**Finding the biaxial strain in the (0001) plane that gives Mn2Sn (P6_3/mmc) its target density**

We want the biaxial strain in the (0001) plane at which the density of Mn2Sn (P6_3/mmc) comes to 8.04 g/cm³, give or take 0.03 g/cm³. Calculations with PET-OMat-S in UPET should tell us. We can run the calculations at -2, -1, 0, +1 and +2 % and at no other settings.

At 0 %, the first result is 7.88 g/cm³. So far the result is too low. We know that stretching a crystal usually lowers its density, so that points to -1 % as the next setting. It gives 8.03 g/cm³. That is inside the tolerance, so the search stops here after two runs.